## Adjustment of strain along [100] under uniaxial stress to reach the required density of Pt4Si3Ge (Pm)

At which strain along [100] under uniaxial stress does the density of Pt4Si3Ge (Pm) come to 12.983 g/cm³, within 0.008 g/cm³? Calculations with LDA in SIESTA answer this. The set of permitted settings is -2, -1, 0, +1 and +2 %. Runs outside this set are not possible.

Run 1 at 0 %: 12.905 g/cm³. Stretching a crystal usually lowers its density. With the value too low, this points to -1 % as the next setting. Result: 12.943 g/cm³. By a linear estimate, the target lies at about -2.1 %. Running at the nearest available setting, -2 %, gives 12.983 g/cm³. The result meets the target of 12.983 g/cm³ within tolerance. The search ends after three runs.